# Finding the biaxial strain in the (001) plane at which Mg2Zn2Te3S (Pm) attains a chosen density

This section concerns the biaxial strain in the (001) plane needed for the density of Mg2Zn2Te3S (Pm) to reach 4.34 g/cm³, within a tolerance of 0.01 g/cm³. I ran PET-OMAD-S calculations in UPET at successive settings. Calculations can be carried out only at the following settings: -0.8, 0, +0.8 and +1.6 %.

I began at 0 % and obtained 4.42 g/cm³. It is known that stretching a crystal usually lowers its density. As my value so far was too high, I moved to +0.8 %, where the calculation gave 4.37 g/cm³. The last two runs, joined by a straight line, point to about +1.28 %. At +1.6 %, the closest available setting, I obtained 4.32 g/cm³. Neither +0.8 % nor +1.6 % brought the result within the tolerance, although these adjacent settings bracket the target of 4.34 g/cm³. The best of the two is +1.6 %, at 4.32 g/cm³. By linear interpolation, the target would be met at approximately +1.28 %.

The runs discussed so far are summarised below, in the order in which I made them.

<table>
<tr><th>strain (%)</th><th>density (g/cm³)</th></tr>
<tr><td>0</td><td>4.42</td></tr>
<tr><td>0.8</td><td>4.37</td></tr>
<tr><td>1.6</td><td>4.32</td></tr>
</table>